Problem: at which strain along [001] under uniaxial stress does the mean nearest-neighbour distance of NaYBi6 (P4/mmm) reach 3.359 Å, to within 0.001 Å? We answer this with LDA calculations in CP2K 2026.2. Keep in mind that calculations are available only at 0, +0.75, +1.5 and +2.25 %, so the answer has to be one of these settings.

At 0 %, the first calculation yields 3.381 Å. Result of the first run, at an extreme setting: too high. Settings on one side are therefore excluded, and +0.75 % is run next. It gives 3.370 Å. A straight line through the last two runs reaches the target at about +1.50 %. The nearest available setting is +1.5 %, which gives 3.360 Å. That is within the tolerance, which ends the search after three runs.